We now ask which of 9 crystals with the cubic perovskite structure has a shear modulus of 22.07 GPa, within 4.00 GPa. The shear modulus is calculated with SCAN in VASP 6.6.1, one candidate at a time.

For reference, we list the mean nearest-neighbour distance of each candidate. These values come from earlier calculations.

```
candidate,mean nearest-neighbour distance (Å)
SrZrO3,2.24
MgTiO3,2.06
CsCaCl3,2.92
CsHgCl3,2.88
CsCuCl3,2.66
PbZrO3,2.25
PbTiO3,2.13
CsPbCl3,3.05
ZrSnO3,2.24
```

Among crystals with the cubic perovskite structure, a larger mean nearest-neighbour distance has mostly gone together with a lower shear modulus in earlier results. This helps us decide which candidate to try next. The calculation for ZrSnO3 comes first and gives 79.83 GPa. We are above the target, and a crystal with a larger mean nearest-neighbour distance comes next: CsCuCl3, at 2.66 Å. Its result is 23.85 GPa. That matches the target of 22.07 GPa, so this is the crystal we wanted, and the search is complete after two runs.